### Which of the crystals that contain zirconium has the wanted density of states near the Fermi level

Using r2SCAN in GPAW, candidates from 8 crystals that contain zirconium are calculated one after the other until one has a density of states near the Fermi level within 0.03 states/eV per atom of 1.27 states/eV per atom. Before these calculations, all crystal structures had been relaxed with PBEsol. Already available for every candidate is the mean atomic mass, listed here.

```json
[
  {"candidate": "Zr3PtSi4 (Pm)", "mean atomic mass (u)": 72.6},
  {"candidate": "ZrHfSi2 (Pmc2_1)", "mean atomic mass (u)": 81.5},
  {"candidate": "Zr2Ir (I4/mcm)", "mean atomic mass (u)": 124.9},
  {"candidate": "ZrTiSe4 (I-4m2)", "mean atomic mass (u)": 75.8},
  {"candidate": "Zr3Hf (P-6m2)", "mean atomic mass (u)": 113.0},
  {"candidate": "Zr3Sn (Pm-3n)", "mean atomic mass (u)": 98.1},
  {"candidate": "ZrAl2Cu (P4/nmm)", "mean atomic mass (u)": 52.2},
  {"candidate": "ZrVWC2 (R3m)", "mean atomic mass (u)": 70.0}
]
```

Earlier results for crystals that contain zirconium show that those with a higher mean atomic mass mostly have a higher density of states near the Fermi level. This guides the choice among the candidates.

For ZrAl2Cu, the first candidate, the calculated density of states near the Fermi level is 0.38 states/eV per atom. Since this falls short, a candidate with a higher mean atomic mass is chosen: Zr3Sn (98.1 u), which returns 1.28 states/eV per atom. After two runs, Zr3Sn hits the target of 1.27 states/eV per atom with 1.28 states/eV per atom.